## Candidate search for a specified density of states near the Fermi level among crystals that contain tungsten

Among 8 crystals that contain tungsten, a crystal with a density of states near the Fermi level of 0.415 states/eV per atom, within 0.010 states/eV per atom, was sought. Candidates were calculated one after another using PBEsol in VASP 6.6.1.

The following values of mean nearest-neighbour distance, one per candidate, came from earlier calculations.

| candidate | structure | mean nearest-neighbour distance (Å) |
|---|---|---|
| TaV2W | Heusler | 2.6743 |
| CrWPO | P4/nmm | 2.1825 |
| NbWC | P3m1 | 2.1329 |
| NbW2MoC4 | Cmm2 | 2.1848 |
| ZrTi2WGe4 | I-4m2 | 2.5581 |
| ZrTiWN3 | P3m1 | 2.1499 |
| TiWSi2 | R-3m | 2.4981 |
| TaWSi | Ima2 | 2.5483 |

In earlier results for crystals that contain tungsten, a higher density of states near the Fermi level was mostly found where the mean nearest-neighbour distance was larger. This trend guided the search.

The first candidate was TaV2W, with a density of states near the Fermi level of 1.237 states/eV per atom. To bring the value down toward the target, ZrTiWN3 was taken next for its smaller mean nearest-neighbour distance of 2.1499 Å. The result was 0.448 states/eV per atom. The value was too high. The search moved to a smaller mean nearest-neighbour distance with NbWC (2.1329 Å), which gave 0.357 states/eV per atom. Outcome of the search: no match. Following the results and the rule used to choose candidates, the mean nearest-neighbour distance of the wanted crystal was expected to lie between 2.1329 Å and 2.1499 Å. No untried candidate was in that window. The closest value, 0.448 states/eV per atom, came from ZrTiWN3.